The pressure at which the bulk modulus of Au (fcc) reaches 209 GPa, within 2 GPa, is determined from calculations with PBEsol in VASP. Runs can be carried out at 0, 1.5, 3, 4.5 and 6 GPa and at no other settings.

At 0 GPa, a value of 175 GPa is obtained. Since the value at the extreme setting used first was too low, the search was continued on the only remaining side, with 1.5 GPa. A value of 184 GPa was obtained. A linear estimate from the last two runs places the target at about 5.7 GPa. The calculation is therefore performed at 6 GPa, the closest available setting, and yields 209 GPa. This is within the tolerance of the target, 209 GPa, and the search was ended after three runs.